Which of 12 crystals of space group C2 that contain nitrogen has a mean nearest-neighbour distance of 2.2081 Å, to within 0.0200 Å? Candidates are calculated one after another with MACE-MPA-0 in MACE 0.3.16. The values of the mean atomic mass, known beforehand for all candidates, are given in the table below.

\begin{tabular}{lr}
\hline
candidate & mean atomic mass (u) \\
\hline
SiGe3Sn2N8 & 42.5 \\
ZrHfTi4N6 & 45.4 \\
TaNbN2 & 75.5 \\
Al2B4P3N3 & 19.3 \\
Ga5Sb2AsN2 & 69.5 \\
Sc2Al2GaInN6 & 34.4 \\
YSc2Ga2InN6 & 43.1 \\
TaNb3N4 & 64.5 \\
YAl4GaN6 & 29.2 \\
Zr2Hf4C5N & 80.9 \\
Y2Sc4AlGa3In2N12 & 41.3 \\
ZrHf2Si2GeN8 & 49.2 \\
\hline
\end{tabular}

The search is guided by earlier results for crystals of space group C2 that contain nitrogen: in these, a higher mean atomic mass is mostly accompanied by a larger mean nearest-neighbour distance.

Calculated first, Ga5Sb2AsN2 gives a mean nearest-neighbour distance of 2.1870 Å. This lies below the target. With its higher mean atomic mass of 75.5 u, TaNbN2 is calculated next and gives 2.2176 Å. With this result inside the tolerance, the crystal sought has been found after two runs.